## Searching crystals of space group Cmc2_1 for a wanted band gap

We are looking for a crystal among 13 crystals of space group Cmc2_1 whose band gap is 2.880 eV to within 0.200 eV. The band gap is calculated for one candidate after another, using HSE06@PBE in GPAW. Keep in mind that a different method, PBE, was used to relax the crystal structures before these calculations were done. We do not need to calculate the mean atomic mass, because it is already known for all candidates, and the table lists it.

```
candidate  mean atomic mass (u)
Al2InN3                    35.1
LiSi2N3                    17.5
Zn3TeO2                    59.3
Rb2PbO3                    71.0
MgZnCdS3                   49.7
Al3PN2                     23.3
TaInO4                     60.0
AlGa2P3                    43.2
Al2BN3                     17.8
CaMgF4                     23.4
NaGe2N3                    35.0
B3P2N                      18.1
Zn2SnO3                    49.6
```

To choose among the candidates, we relied on a trend seen in earlier results for crystals of space group Cmc2_1: a higher mean atomic mass mostly goes with a smaller band gap. First we calculate LiSi2N3, which gives 6.529 eV. We need to bring the value down, so the next crystal should have a higher mean atomic mass. We pick Zn2SnO3 (49.6 u) and get 2.703 eV. With this result the crystal meets the requirement, and the search stops.